The aim is to find the isotropic strain at which Ge (diamond) has a volume per atom of 22.58 Å³, within 0.10 Å³. Method: PBEsol in the unnamed plane-wave code. Runs are possible only at the following settings: -3, -2.5, -1.5, -1, -0.5, 0, +0.5, +1, +1.5, +2, +2.5 and +3 %.

First run: +2 %, result 24.26 Å³. The current value is too high. It is known that a stretched lattice has more volume per atom. This points to +0.5 %, and the run there gives 23.20 Å³. A straight line through the two latest runs points to about -0.38 %. The run at -0.5 %, closest to it, gives 22.52 Å³. This meets the target of 22.58 Å³ within the tolerance, and the search ends after three runs.